Question: which strain along [100] under uniaxial stress brings the volume per atom of Cs2Sn4Br5Cl5 (Cm) to 35.369 Å³, within 0.060 Å³? Method: PBE in GPAW 26.7.0. The settings that can be computed are -2.4, -1.2, 0, +1.2 and +2.4 %.

At 0 %, the first result is 35.939 Å³. So far the result is too high. Since stretching a crystal usually gives it more volume, the search moves to -1.2 %. The value there is 35.662 Å³. The next setting comes from a straight line through the last two runs, which gives about -2.5 %. The nearest available choice is -2.4 %. The run there gives 35.400 Å³. The result meets the target within the tolerance. No further runs are needed.